Goal: find the strain along [001] under uniaxial stress at which InAlSb2 (P-4m2) has a volume per atom of 32.387 Å³, give or take 0.010 Å³. Method: r2SCAN in VASP 6.6.1. The settings we could run are 0, +0.8, +1.6 and +2.4 %. Nothing in between was computed.

Starting point 0 %, result 32.215 Å³. The value so far is too low. Since stretching a crystal usually gives it more volume, the next run goes to +1.6 %, which gives 32.393 Å³. That meets the target of 32.387 Å³ within the tolerance. The search is finished.